Which biaxial strain in the (0001) plane gives NiMoP2 (P-3m1) a Fermi velocity of 4.61 ×10⁵ m/s, within 0.02 ×10⁵ m/s, is determined here by calculations with PBEsol in GPAW 26.7.0. Runs could be performed at -1.6, -0.8, 0, +0.8 and +1.6 % and at no other settings.

The search begins at 0 %, which gives 4.71 ×10⁵ m/s. The value exceeds the target, and with only one run the direction is unknown. A second run at +0.8 % gives 4.60 ×10⁵ m/s. Since this is within the tolerance of the target value, the search was complete after two runs.